Which of 13 crystals that contain hafnium has a mean nearest-neighbour distance of 1.649 Å, within 0.030 Å? The mean nearest-neighbour distance is calculated with LDA in VASP, one candidate at a time.

Each candidate is listed with its known mean atomic mass:

| candidate | structure | mean atomic mass (u) |
|---|---|---|
| BaHfPt2 | Amm2 | 176 |
| HfInCu2 | Heusler | 105 |
| HfP | NiAs type | 105 |
| ZrHf4N5 | Immm | 88 |
| HfSi3O8 | P3m1 | 33 |
| SrHfO3 | P4/mbm | 63 |
| Hf2NbVO8 | Cmm2 | 52 |
| HfVN2 | P-6m2 | 64 |
| HfNbC2 | R-3m | 74 |
| ZrHfCN | P3m1 | 74 |
| Hf2GeSnO8 | Pm | 56 |
| Zr3HfSi4 | Pmma | 71 |
| ZrHfS4 | P-3m1 | 66 |

Within crystals that contain hafnium, earlier results show mean atomic mass and mean nearest-neighbour distance mostly rising together, a higher mean atomic mass with a larger mean nearest-neighbour distance. This guides the search. Starting with ZrHfCN gives a mean nearest-neighbour distance of 2.270 Å. Too high. Next is a crystal with a lower mean atomic mass: Hf2NbVO8, at 52 u. It gives 1.982 Å. This is too high, so the next candidate has a lower mean atomic mass: HfSi3O8, with 33 u. It gives 1.631 Å. This is within the tolerance, and the search stops at this crystal after three runs.